Finding the biaxial strain in the (0001) plane that gives SiO2 (P3_221) a target minimum direct gap

At which biaxial strain in the (0001) plane does the minimum direct gap of SiO2 (P3_221) come to 6.088 eV, within 0.008 eV? Calculations with PBEsol in Quantum ESPRESSO 7.5 answer the question. Runs exist only at the following settings: -2.4, -1.2, 0, +1.2 and +2.4 %.

The search begins at 0 %, which gives 6.017 eV. Since the value is too low and one run gives no direction, the next run goes to -1.2 %. It returns 6.054 eV. The last two runs, joined by a straight line, point to about -2.3 %. The closest available setting, -2.4 %, gives 6.087 eV. This value falls within the tolerance of the target, so the search ends here after three runs.